In this example, runs with GFN1-xTB in tblite 0.8.0 are made at different settings of share of P replaced by As until the volume per atom of In4SbP3 (P-43m) lies within 0.08 Å³ of 29.77 Å³. Runs can be carried out at 0, 33.3, 66.7 and 100 %, and at no other setting.

The search starts at 66.7 %. The result there is 29.16 Å³. The value is below the target. Since a single point gives no direction, a second run follows at 0 %. It gives 28.23 Å³. The last step went the wrong way. The next run is therefore on the other side, at 100 %, and gives 29.73 Å³. The target is reached within the tolerance after three runs, and the search ends here.